Among 10 crystals that contain indium, the search is for a crystal with a transverse speed of sound of 3.303 km/s, within 0.090 km/s, and the candidates are taken one by one and calculated with MACE-MPA-0 using MACE.

Earlier calculations have already provided the mean nearest-neighbour distance for every candidate, and these values are collected below.

```json
[
  {"candidate": "Al4InAs2P3", "structure": "Imm2", "mean nearest-neighbour distance (Å)": 2.4229},
  {"candidate": "In2CdGeP4", "structure": "I-42m", "mean nearest-neighbour distance (Å)": 2.4466},
  {"candidate": "In2S3", "structure": "R-3c", "mean nearest-neighbour distance (Å)": 2.5781},
  {"candidate": "AlInCoRu", "structure": "P4mm", "mean nearest-neighbour distance (Å)": 2.6043},
  {"candidate": "YSc3In2N6", "structure": "Cm", "mean nearest-neighbour distance (Å)": 2.2470},
  {"candidate": "In2Ag2Te3Se", "structure": "Fmm2", "mean nearest-neighbour distance (Å)": 2.7264},
  {"candidate": "InIr3", "structure": "Cu3Au type", "mean nearest-neighbour distance (Å)": 2.8161},
  {"candidate": "GaInO3", "structure": "R3c", "mean nearest-neighbour distance (Å)": 1.9973},
  {"candidate": "InNiAuSn", "structure": "P3m1", "mean nearest-neighbour distance (Å)": 2.6565},
  {"candidate": "Sc3InO6", "structure": "R3", "mean nearest-neighbour distance (Å)": 2.0877}
]
```

Among crystals that contain indium, a larger mean nearest-neighbour distance has mostly gone together with a lower transverse speed of sound in earlier results, which provides a guide for the search.

Starting with YSc3In2N6, the calculation gives a transverse speed of sound of 4.282 km/s. The result is too high, so a candidate with a larger mean nearest-neighbour distance is needed, and In2S3, at 2.5781 Å, gives 2.164 km/s. A linear estimate based on the last two results suggests a mean nearest-neighbour distance of about 2.4000 Å. Of the remaining crystals, Al4InAs2P3 (2.4229 Å) lies nearest to this, and its result is 3.327 km/s. It follows that this is the crystal being looked for, found after three runs.